Finding the biaxial strain in the (0001) plane that gives ZnSiN2 (P3m1) a wanted in-plane stress

Using PBEsol in Quantum ESPRESSO, the in-plane stress of ZnSiN2 (P3m1) is calculated at several values of the biaxial strain in the (0001) plane until it comes to 4.0 GPa, within 0.8 GPa. The calculations are limited to -2, -1, +1 and +2 %, and no other settings are possible.

At +2 % the result is 7.6 GPa.

Current value: too high. Because more stretching needs more tensile stress, the search moves toward +1 %. Result: 3.9 GPa.

The result falls within the tolerance. No further runs are needed.

Exactly 4.0 GPa would correspond to about +1.03 %, interpolated between the runs.